This section searches 12 crystals of space group P3m1 for a formation energy of -1.207 eV/atom ± 0.050 eV/atom. Calculations use PBE in VASP 6.6.1, one candidate at a time. Mean atomic mass is already known for each candidate:

| candidate | mean atomic mass (u) |
|---|---|
| Zn5HgS6 | 60.0 |
| PdPtPI | 114.8 |
| InAuS2 | 94.0 |
| HfNb2SiC2 | 69.4 |
| Si5Ge7 | 54.1 |
| Mg2Cd2TeSe3 | 79.7 |
| ZrTaNbN3 | 67.9 |
| HfSi2CN2 | 45.8 |
| Mg6SeS5 | 32.1 |
| In3B3Sb5As | 88.4 |
| Ti2TaNbCo8 | 70.1 |
| HfTi2MoN4 | 53.3 |

Earlier results for crystals of space group P3m1 show that those with a higher mean atomic mass mostly have a higher formation energy. This guides the choice of candidates.

The first candidate is PdPtPI. Its formation energy is -0.081 eV/atom.

This is too high, so a crystal with a lower mean atomic mass is next: ZrTaNbN3, with 67.9 u. It gives -1.219 eV/atom.

This is the crystal being searched for, and the search ends.